Using PBE in the unnamed code, the static permittivity is calculated candidate by candidate until one of the 8 crystals that contain silicon comes within 0.20 of 9.85.

The table below lists the minimum direct gap of each candidate, taken from earlier calculations.

| candidate | minimum direct gap (eV) |
|---|---|
| SiSnC2 (P6_3mc) | 2.1 |
| SiO2 (I4_1/amd) | 6.4 |
| SnSiO4 (Cmmm) | 1.8 |
| Si2GeN4 (I-42d) | 3.2 |
| Si3N4 (P6_3/m) | 4.5 |
| LuNbSiGeO8 (I-4m2) | 3.0 |
| Si3N4 (I-43d) | 4.2 |
| Si3Ge3N8 (P-6) | 3.0 |

The choice of candidates follows a pattern seen in earlier results for crystals that contain silicon: a larger minimum direct gap mostly comes with a lower static permittivity. First in line is LuNbSiGeO8, with a static permittivity of 17.49. Too high. The search turns to SiO2, whose minimum direct gap of 6.4 eV is larger, and finds 9.76. With this result, the search has found its crystal.